## Searching crystals that contain gallium for a target bulk modulus

We have 8 crystals that contain gallium and want one whose bulk modulus is 58.29 GPa, give or take 6.00 GPa. We calculate the bulk modulus for one candidate after another with PBEsol in VASP 6.6.1.

Here is the volume per atom for each candidate, taken from earlier calculations.

| candidate | structure | volume per atom (Å³) |
|---|---|---|
| ScAl2GaN4 | P3m1 | 11.60 |
| Al4GaP5 | Imm2 | 20.40 |
| Ga2In3As5 | Imm2 | 25.91 |
| Cs2GaAgF6 | Fm-3m | 16.76 |
| Y2ScGaN4 | P-42m | 15.17 |
| ScAlGa2O6 | R3 | 9.85 |
| Ga12Mo | Im-3 | 16.45 |
| TaGaNi2 | Heusler | 12.88 |

Here the volume per atom helps us. For crystals that contain gallium, earlier results show that a larger volume per atom mostly means a lower bulk modulus, so we pick candidates accordingly.

The first candidate is TaGaNi2, which gives 214.47 GPa.

That lands too high. We choose Ga2In3As5, which has a larger volume per atom of 25.91 Å³, and get 60.16 GPa.

That is the one we want, so we stop the search after two runs.